Problem: at which biaxial strain in the (001) plane does the volume per atom of SiGe (zinc blende) reach 21.59 Å³, to within 0.02 Å³? We answer this with PBE calculations in CP2K. Keep in mind that calculations are available only at -1.5, -1, -0.5 and 0 %, so the answer has to be one of these settings.

A first run at 0 % gives 22.01 Å³. So far the result is too high. Recall that stretching a crystal usually gives it more volume. Following that, we try −1 % next and obtain 21.72 Å³. Drawing a straight line through the last two results, we expect the target at about −1.45 %. The nearest setting we can use is −1.5 %, and it gives 21.58 Å³. This is within the tolerance, so the search stops here.